Calculations with PBEsol in SIESTA are used to find, among 11 films that contain iron, one whose work function is 4.68 eV within 0.04 eV. Candidates are taken one at a time.

Earlier calculations provide the mean nearest-neighbour distance of every candidate, as listed in the following table.

```
candidate       crystal structure                     film  mean nearest-neighbour distance (Å)
FeNi2Pt(110)                 Pmmm                    6.3 Å                                 2.48
Mn2FeO3(110)                    –   9 Å, Fe at the surface                                 2.06
FeCo(010)                       –  10 Å, Fe at the surface                                 2.40
Mn2Fe3Co5(010)                  –  10 Å, Mn at the surface                                 2.40
HfFeCo2(110)                    –   9 Å, Fe at the surface                                 2.44
FeCoNiO3(001)                   –  13 Å, Co at the surface                                 2.06
Fe2Co(100)                   Fmmm                    7.0 Å                                 2.36
KFe2As2(101)               I4/mmm                    3.6 Å                                 2.52
MnFe2Ni2(110)                   –   8 Å, Mn at the surface                                 2.35
Fe3Co5W2(010)                   –   10 Å, W at the surface                                 2.43
CrFeNiO3(001)                   –  13 Å, Cr at the surface                                 2.08
```

The choice is guided by earlier results for films that contain iron: within that group, those with a larger mean nearest-neighbour distance mostly show a larger work function.

1. The first candidate is FeNi2Pt(110), with a work function of 5.03 eV.
2. The value is too high. A crystal with a smaller mean nearest-neighbour distance is taken next, FeCo(010) (2.40 Å), and gives 4.66 eV.

The search therefore ends here, after two runs, with this crystal as the answer.